Here the strain along [100] under uniaxial stress serves as the setting to be tuned. The goal is a minimum direct gap of 0.669 eV for AlGa6As5P2 (Cm), within 0.004 eV, as calculated with PBE in ABINIT. Each calculation must use one of the settings -1, -0.5, 0, +0.5 and +1 %. Settings outside this list are not available.

A first calculation is made at -1 %. It yields 0.730 eV. The first run was made at an extreme setting. Its result was too high. This left only the settings on one side as candidates. The next choice was 0 %, which gave 0.700 eV. Following a straight line through the two latest results, the target should lie near +1.03 %. The run is made at +1 % and yields 0.642 eV. A linear estimate puts the target at roughly +0.53 %. The nearest setting, +0.5 %, gives 0.671 eV. This value is within the tolerance. The search ends after four runs.

All runs are collected in the following table. They appear in the order in which they were carried out.

| strain (%) | minimum direct gap (eV) |
|---|---|
| -1 | 0.730 |
| 0 | 0.700 |
| 1 | 0.642 |
| 0.5 | 0.671 |